Which of 9 films with (010) faces that contain tungsten has a surface energy of 3.06 J/m², within 0.07 J/m²? I calculated the surface energy with PBEsol in VASP 6.6.1, one candidate at a time. The following table shows, for every candidate, the mean nearest-neighbour distance known from earlier calculations.

| candidate | crystal structure | film | mean nearest-neighbour distance (Å) |
|---|---|---|---|
| NbW2MoSi8(010) | Cmmm | 7.9 Å | 2.524 |
| WMo2(010) | Fmmm | 4.4 Å | 2.558 |
| TaW(010) | Cmmm | 9.1 Å | 2.722 |
| Ag2W3(010) | Fmmm | 6.7 Å | 2.692 |
| TiWSi4(010) | Amm2 | 6.7 Å | 2.514 |
| NbW(010) | Cmmm | 6.8 Å | 2.730 |
| TaNbW2O8(010) | Cmm2 | 7.0 Å | 1.942 |
| RhWS2O2(010) | Cmmm | 16.0 Å | 2.111 |
| TiAl4W(010) | Amm2 | 3.8 Å | 2.648 |

Among films with (010) faces that contain tungsten, earlier results show that those with a larger mean nearest-neighbour distance mostly have a higher surface energy. I used this to guide the choice.

I started with TaW(010), which gives 2.97 J/m².

Since the result is too low, the next candidate has a larger mean nearest-neighbour distance. I chose NbW(010) (2.730 Å), which gives 3.05 J/m².

This meets the target: NbW(010) gives 3.05 J/m², after two runs in all.